The target is a density of states near the Fermi level of 0.364 states/eV per atom, within 0.020 states/eV per atom. The candidates are 10 crystals that contain tantalum. One candidate at a time is calculated with MS-B86bl in VASP. For each candidate, the mean atomic mass is known in advance:

| candidate | mean atomic mass (u) |
|---|---|
| HfTaNbC3 (Imm2) | 81 |
| HfTaVC3 (Imm2) | 74 |
| TaFe3 (Cu3Au type) | 87 |
| TaAlCoPt (P4mm) | 115 |
| Ta3Cu4 (I4/mmm) | 114 |
| TaNiGe (P6_3mc) | 104 |
| HfTaMoC3 (Imm2) | 82 |
| TaW (Fd-3m) | 182 |
| Ti2TaMo3 (P4/mmm) | 94 |
| TaNbN2 (P-3m1) | 75 |

Earlier results for crystals that contain tantalum show a trend. Those with a higher mean atomic mass mostly have a higher density of states near the Fermi level. This guides the choice of candidate.

Candidate one is Ta3Cu4. The calculated value is 0.708 states/eV per atom. This is above the target. The next candidate should have a lower mean atomic mass. The choice is HfTaMoC3 (82 u), which gives 0.375 states/eV per atom. This crystal is the one that was looked for.